**Searching crystals that contain cadmium for a given formation energy**

Among 10 crystals that contain cadmium, one is sought whose formation energy is -0.847 eV/atom, within 0.020 eV/atom. Each candidate is calculated in turn, using r2SCAN+D4 in VASP.

The table below lists the mean nearest-neighbour distance of each candidate. These values come from earlier calculations.

| candidate | structure | mean nearest-neighbour distance (Å) |
|---|---|---|
| CdS | rock salt | 2.7186 |
| CdS | zinc blende | 2.5381 |
| Cd3Bi2S2Cl8 | C2/m | 2.6014 |
| ZnCd2HgSe2S2 | R3m | 2.4904 |
| CdS | NiAs type | 2.7331 |
| CdHgSeS | R3m | 2.5815 |
| ZnCdSeS | R3m | 2.4051 |
| MgCd2Te2Se | Cm | 2.6692 |
| MgCdO2 | P3m1 | 2.0167 |
| CdSe | rock salt | 2.8335 |

Earlier work on crystals that contain cadmium gives a rule. A larger mean nearest-neighbour distance mostly means a higher formation energy. The search follows this rule.

The search starts with MgCd2Te2Se. It gives -0.787 eV/atom. The value is too high. So the search moves to a smaller mean nearest-neighbour distance. The next candidate is CdHgSeS (2.5815 Å), which gives -0.504 eV/atom. For CdHgSeS, the value moved away from the target, against the rule. The mean nearest-neighbour distance alone does not decide the result. The search continues. To bring the result down, the search picks a crystal with a smaller mean nearest-neighbour distance: ZnCdSeS (2.4051 Å). It gives -0.839 eV/atom. This crystal fits. Three runs were made in all.